At which biaxial strain in the (0001) plane would the strain normal to the plane of ZrTiW3C5 (R3m) come to −2.1 %, within 0.4 %? This was determined by SevenNet-0 calculations in SevenNet 0.13.0. Only the settings -2.4, -1.2, +1.2 and +2.4 % were available for the runs.

At −2.4 %, the first run gave 3.6 %. The current value was too high, and a crystal that is stretched in a plane usually gets thinner across it. Accordingly, +1.2 % was chosen as the next setting. Its run gave −2.0 %. This met the tolerance, and no further runs were needed. In total, two runs were made.